Among 8 crystals of space group R3m that contain oxygen, one with a band gap of 3.06 eV to within 0.09 eV is sought. Candidates are calculated one after another, using RPBE in GPAW 26.7.0. The calculations used structures previously relaxed with PBE. The mean atomic mass of each candidate is already known and is listed below.

```
candidate	mean atomic mass (u)
BaSrTi2O6	41.7
K2TaNbO6	44.8
Li2V3MnO8	25.0
SrTiO3	36.7
NaLaSeO	64.2
ZrHfPb2O6	78.0
V3MnAg2O8	39.4
BaTiO3	46.6
```

Among crystals of space group R3m that contain oxygen, a higher mean atomic mass has in earlier results mostly gone with a larger band gap, and the choice is made accordingly. SrTiO3 is calculated first. Its band gap is 2.20 eV. This is below the target, so a crystal with a higher mean atomic mass is taken next: BaTiO3, with a mean atomic mass of 46.6 u. It gives 2.64 eV. The result is too low. The next candidate therefore has a higher mean atomic mass: NaLaSeO, at 64.2 u, which gives 2.26 eV. Contrary to expectation from the mean atomic mass, the result for NaLaSeO is further from the target. The search proceeds with the remaining candidates. Since the value falls short of the target, the search moves to a higher mean atomic mass and takes ZrHfPb2O6 (78.0 u). Its result is 3.11 eV. This lies within the tolerance, which identifies this crystal as the one sought.